## Setting the strain normal to the plane of SiSe2 (Ibam) by varying the biaxial strain in the (001) plane

We ask at which biaxial strain in the (001) plane the strain normal to the plane of SiSe2 (Ibam) reaches -0.059 %, within 0.006 %. We answer this with r2SCAN+D3(BJ) calculations in GPAW. Calculations are available only at -1.5, -0.75, +0.75 and +1.5 %.

We begin with -0.75 %, which gives 0.033 %. The current result is too high. It is known that a crystal that is stretched in a plane usually gets thinner across it. This points to +1.5 %, which yields -0.058 %. The target, -0.059 %, is thus met within the tolerance. In total the search took two runs.